At which thickness of a hydrogen-capped film with (10-10) faces does the minimum direct gap of SiC (wurtzite) reach 3.316 eV, within 0.020 eV? Calculations with r2SCAN in the unnamed plane-wave code are used to answer this question. Within this study, a crystal can be computed at 5.4, 10.7, 16.1 and 21.4 Å only.

An initial run is made at 5.4 Å, and it gives 3.990 eV. With the extreme setting of the first run giving too high a result, every remaining candidate lay on a single side of it. Of these, 16.1 Å was tried next, and the calculation returned 3.360 eV. The step helped but fell short, so the setting is pushed on to 21.4 Å, giving 3.306 eV. That is close enough to the target of 3.316 eV, so the search stops after three runs.